### Exercise: screening crystals of space group P3m1 that contain sulfur for a chosen density of states near the Fermi level

Using r2SCAN+rVV10 in the unnamed code, I calculate the density of states near the Fermi level of 9 crystals of space group P3m1 that contain sulfur one by one until one comes to 0.16 states/eV per atom, within 0.01 states/eV per atom. The crystal structures come from an earlier relaxation with PBE+D3(BJ). I list the known mean atomic mass for each candidate here.

| candidate | mean atomic mass (u) |
|---|---|
| VBiSe2S2 | 80 |
| GeSeS | 61 |
| VPSe2S2 | 51 |
| VMoSeS3 | 54 |
| NbMoSeS3 | 61 |
| VInSe2S2 | 65 |
| VAsSe2S2 | 58 |
| ScVSe2S2 | 53 |
| TaMoSeS3 | 75 |

I choose the candidates using a trend from earlier results: among crystals of space group P3m1 that contain sulfur, the density of states near the Fermi level is mostly higher where the mean atomic mass is higher. I start with VBiSe2S2. The calculation gives 0.38 states/eV per atom. Too high. The next candidate should have a lower mean atomic mass, so I pick GeSeS (61 u), which gives 0.16 states/eV per atom. So this crystal is the one I wanted, and I stop here.